Finding the strain along [010] under uniaxial stress that gives TiMo (Cmmm) a set Fermi velocity

At which strain along [010] under uniaxial stress does the Fermi velocity of TiMo (Cmmm) reach 4.379 ×10⁵ m/s, within 0.006 ×10⁵ m/s? PW91+SOC calculations in GPAW answer this. Structures were relaxed beforehand with PBE. Calculations are limited to the settings -0.5, 0, +0.5 and +1 %.

We start at 0 % and obtain 4.350 ×10⁵ m/s. Too low. With a single point the direction is unknown, so we try -0.5 %, which gives 4.305 ×10⁵ m/s. A straight line through the last two results points to roughly +0.32 %. We take +0.5 %, the nearest setting available, and get 4.380 ×10⁵ m/s. That meets the target 4.379 ×10⁵ m/s within the tolerance. Search complete after three runs.